# Finding a crystal with a given volume per atom among crystals of four elements

Question: which of 9 crystals of four elements has a volume per atom of 11.513 Å³, within 0.500 Å³? The volume per atom is calculated for one candidate at a time with PBEsol in VASP 6.6.1.

Known in advance for all candidates: the mean atomic mass.

| candidate | mean atomic mass (u) |
|---|---|
| CdSiTeC (P3m1) | 70.03 |
| BaCaNb2O6 (P4/mmm) | 45.92 |
| GaIn5Sb3As3 (Cm) | 102.82 |
| CoNiAu2Sn4 (C2/m) | 123.30 |
| HfTiMoSi6 (P2) | 54.54 |
| HfAg4Se2S2 (P-42_1m) | 92.45 |
| TaNb3V2C6 (C2/m) | 52.80 |
| MnFeBi2O6 (R-3) | 62.47 |
| YSc2AlN4 (Fmmm) | 32.73 |

Among crystals of four elements, those with a higher mean atomic mass have mostly had a larger volume per atom in earlier results. The choice follows this trend.

For BaCaNb2O6, calculated first, the result is 13.101 Å³. A lower mean atomic mass should lower the result. Candidate YSc2AlN4 (32.73 u) gives 11.435 Å³. That matches the target within tolerance. The search ends with this crystal.